Which of 8 films with (110) faces has an electron affinity of 3.974 eV, within 0.100 eV? To find out, the electron affinity is calculated with LAK in VASP for one candidate at a time. These calculations start from structures relaxed with LDA, not with the method used for the properties themselves. Earlier calculations provide the band gap of every candidate. These values are collected in the following table.

```
candidate       crystal structure                     film  band gap (eV)
KNa2TlH4(110)                   –  10 Å, Tl at the surface            2.0
LuYN2(110)                 P4/mmm                    7.1 Å            0.9
Cd2Pb5Se7(110)                  –  15 Å, Cd at the surface            0.4
Ge2Pb5Se7(110)                  –  15 Å, Ge at the surface            0.2
ZnGeAs2(110)                    –   8 Å, As at the surface            0.6
PbSe(110)                       –  15 Å, Pb at the surface            0.5
BeSe(110)             zinc blende                    5.4 Å            2.6
RbKNa2H4(110)                   –  10 Å, Rb at the surface            2.9
```

For films with (110) faces, earlier results indicate that the electron affinity is mostly smaller where the band gap is larger. The choice of candidates follows this trend.

For BeSe(110), the first candidate, the calculation yields 3.830 eV. To raise the value, the next candidate is KNa2TlH4(110), with a smaller band gap, namely 2.0 eV. Its result is 1.510 eV. With KNa2TlH4(110) the value moves away from the target, which shows that the band gap is not the only factor. We carry on with the search. To raise the value, the next candidate is PbSe(110), with a smaller band gap, namely 0.5 eV. Its result is 3.974 eV. The result agrees with the target within the tolerance, so the search ends with this crystal.